**Finding a suitable longitudinal speed of sound among crystals of two elements**

This page records a search among 14 crystals of two elements for a longitudinal speed of sound of 6.35 km/s (tolerance 0.10 km/s). Each candidate was calculated individually with PET-OMat-S as implemented in UPET.

The following table gives the previously known mean atomic mass for every candidate.

```
candidate           mean atomic mass (u)
ZrRu (CsCl type)                      96
AlPt3 (Cu3Au type)                   153
Zr8N5 (P-4m2)                         62
MgAu (CsCl type)                     111
LaY2 (P-6m2)                         106
YMg (P-6m2)                           57
Nb5S4 (I4/m)                          66
Mg3Bi2 (P-3m1)                        98
NiHg2 (P4/mmm)                       153
Al2Ru (Pnma)                          52
Hg2Pd (P4/mmm)                       169
Pd3Ir (Cu3Au type)                   128
SnSb (rock salt)                     120
CoRu (Cm)                             80
```

The selection is guided by earlier results for crystals of two elements: in these, a higher mean atomic mass mostly goes with a lower longitudinal speed of sound.

Starting with Al2Ru, the result is 6.63 km/s.

To lower the result, a candidate with a higher mean atomic mass is needed. Zr8N5, at 62 u, gives 6.35 km/s.

The result falls within the tolerance, so this crystal is the one that was looked for, and the search ends after two runs.